## Screening crystals that contain nitrogen by minimum direct gap

The question is which of 14 crystals that contain nitrogen has a minimum direct gap of 5.539 eV, within 0.100 eV. The minimum direct gap is calculated with PBE0@PBE in GPAW, one candidate at a time. The crystal structures were relaxed with PBE before these calculations. Each candidate has a known mean atomic mass. These values are listed here.

| candidate | mean atomic mass (u) |
|---|---|
| GaN (wurtzite) | 41.9 |
| GeSn2N4 (Pm) | 52.3 |
| ZrSi5N8 (I-4) | 24.6 |
| Na3WN3 (Cc) | 42.1 |
| Ga2InN3 (P3m1) | 49.4 |
| Ga3AlN4 (Cm) | 36.5 |
| Al2GaInN4 (P3m1) | 36.8 |
| SrMg2N2 (P-3m1) | 32.8 |
| Si3Ge3N8 (C2) | 29.6 |
| LaIn2N3 (P-3m1) | 68.4 |
| Hf2SnN4 (Imma) | 76.0 |
| Ge2N2O (Cmc2_1) | 37.9 |
| BeSiN2 (I-42d) | 16.3 |
| Li7Ag2N3 (R-3m) | 25.5 |

For crystals that contain nitrogen, earlier data link mean atomic mass and minimum direct gap in opposite directions. A higher mean atomic mass mostly comes with a smaller minimum direct gap. The search follows this link. For SrMg2N2, the first candidate, the minimum direct gap is 3.416 eV. The last result is too low. A lower mean atomic mass should help, so BeSiN2 (16.3 u) is calculated. It gives 5.501 eV. This matches the target of 5.539 eV within the tolerance. The search ends with this crystal.